# How we set the uniaxial stress of In4As3P (R3m) by changing the strain along [11-20] under uniaxial stress

What we set out to find was the strain along [11-20] under uniaxial stress that brought the uniaxial stress of In4As3P (R3m) to −1.800 GPa within 0.200 GPa, using PBEsol calculations in VASP 6.6.1. Only the settings -2.4, -1.2, +1.2 and +2.4 % are admissible for the calculations.

We started at +2.4 % and got 1.719 GPa.

Since more stretching needs more tensile stress, and our value was too high, we went to −1.2 % next. It came out at −0.919 GPa.

The linear estimate from the last two runs put the target at about −2.4 %, so we went to −2.4 %, the nearest available setting. That gave −1.897 GPa.

This was close enough to −1.800 GPa, so no further runs were needed.